The search concerns Ti2SiGeO8 (Imm2) and asks which biaxial strain in the (001) plane brings its volume per atom to 9.588 Å³, within 0.020 Å³. The answer is obtained from PET-OMat-S calculations in UPET. Calculations are available only at -3, -2, -1 and 0 %.

Starting at -1 %, the calculation gives 9.666 Å³.

So far the result is too high. It is known that stretching a crystal usually gives it more volume. The search therefore moves to -2 %, and the result there is 9.542 Å³. The search ends without a setting that satisfies the tolerance. Settings -2 % and -1 % are neighbours, and the target of 9.588 Å³ lies between their results. Of these, -2 % comes closest, at 9.542 Å³. Interpolating linearly, the target would be reached near -1.6 %.